Let's find, for RbBSe3 (P2_1/c), the biaxial strain in the (100) plane at which the volume per atom is 26.24 Å³, allowing 0.04 Å³ either way. The calculations are done with PET-OMAD-S in UPET 0.3.1. Before guessing, remember that the setting can only be -0.8, 0, +0.8 and +1.6 %, because those are the runs we are able to do.

Starting with 0 %, the result is 26.51 Å³.

So far the result is too high. We know that stretching a crystal usually gives it more volume. That points us to -0.8 %, which comes out at 26.26 Å³. So we are within the tolerance of the target and can stop here.